At what thickness of a hydrogen-capped film with (10-10) faces is the band gap of Ge (P6_3/mmc) 1.515 eV, to within 0.050 eV? We find out with LDA calculations in CP2K 2026.2. Runs are possible only at 3.5, 6.9, 10.4 and 13.9 Å.

The first run, at 10.4 Å, gives 0.745 eV. The result falls short of the target. With one run the direction is unknown, so the next run uses 6.9 Å, which gives 0.977 eV.

The last step helped but did not go far enough. We push on to 3.5 Å, which gives 1.516 eV. This lies within the tolerance, so the search ends after three runs.